### What thickness of a film with (001) faces gives PbF2 (Pnma) the ionisation energy we want?

The question here is which thickness of a film with (001) faces brings the ionisation energy of PbF2 (Pnma) to 6.41 eV, within 0.01 eV. We answer it with LDA calculations in GPAW 26.7.0. Before these calculations, the structures had been relaxed with r2SCAN. The choice is limited to the settings that can actually be calculated, namely 3.8, 7.6, 11.5 and 15.3 Å.

To begin with, a run at 7.6 Å gives 6.54 eV.

The value is above the target, and it is not yet clear which way the setting should change. At 15.3 Å the result is 6.41 eV.

This is close enough to the target of 6.41 eV, and the search stops.